This page records a search for the isotropic strain that brings the shortest interatomic distance of CuI (zinc blende) to 2.559 Å (tolerance 0.005 Å), using PBEsol as implemented in the unnamed plane-wave code. Only the following settings can be computed: -3, -2.5, -2, -1.5, -1, -0.5, 0, +0.5, +1, +1.5, +2, +2.5 and +3 %.

The first run, at 0 %, gives 2.572 Å. So far the value is too high. It is known that stretching the lattice lengthens the bonds. The search therefore continues with -2.5 %, and the result is 2.508 Å. The last two runs, joined by a straight line, point to approximately -0.51 %. At -0.5 %, the closest available setting, the value is 2.559 Å. The tolerance is satisfied with this run, which concludes the search after three runs.

The table below lists each run described above, in the sequence in which it was performed.

```
strain (%)	shortest distance (Å)
0	2.572
-2.5	2.508
-0.5	2.559
```